# Biaxial strain in the (001) plane required for a given band gap of ScSbTe2Se (P2_1/m)

The aim is to find the biaxial strain in the (001) plane at which ScSbTe2Se (P2_1/m) has a band gap of 0.974 eV, within 0.005 eV. The band gap is calculated with r2SCAN+D3(BJ) in GPAW. Only the settings -4.5, -3, -1.5 and 0 % are accessible to the calculations.

At −4.5 %, the first calculation yields 0.900 eV. Because the starting setting lies at the edge of the range and its result is too low, the remaining settings all lie on one side. Of these, −3 % is run next and yields 0.962 eV. The previous step went the right way but fell short. At −1.5 %, further along, the result is 0.985 eV. The target of 0.974 eV lies between the results for −3 % and −1.5 %, two neighbouring settings, but neither result is within the tolerance. The search ends without a match. The closest result is 0.985 eV, from −1.5 %. A straight line between the two results reaches 0.974 eV at about −2.2 %.